Out of 8 crystals that contain oxygen, the aim was to find one with a minimum direct gap of 2.4 eV, allowing 0.1 eV. Candidates were calculated one after another with PBE+SOC in Elk. The calculations started from structures that had been relaxed with PBEsol. The table below listed the candidates with their mean atomic mass, which was known before the search began.

| candidate | structure | mean atomic mass (u) |
|---|---|---|
| BaTiO3 | cubic perovskite | 46.6 |
| SrTiO3 | cubic perovskite | 36.7 |
| MgO | rock salt | 20.2 |
| AlBiO3 | cubic perovskite | 56.8 |
| WO3 | ReO3 type | 58.0 |
| SrO | rock salt | 51.8 |
| AlBiO3 | P4mm | 56.8 |
| CaTiO3 | cubic perovskite | 27.2 |

Earlier data on crystals that contain oxygen showed a higher mean atomic mass mostly paired with a smaller minimum direct gap. The next candidate was chosen with this in mind.

1. For the first candidate, BaTiO3, the calculation gave 1.9 eV.
2. The last value fell short of the target, so SrTiO3, with its lower mean atomic mass of 36.7 u, was calculated next, giving 2.2 eV.
3. The linear estimate from the last two runs was a mean atomic mass of about 30.1 u. Among the crystals left, CaTiO3, at 27.2 u, was nearest, and its calculation gave 2.4 eV.

This crystal met the target within the tolerance, and the search ended after three runs.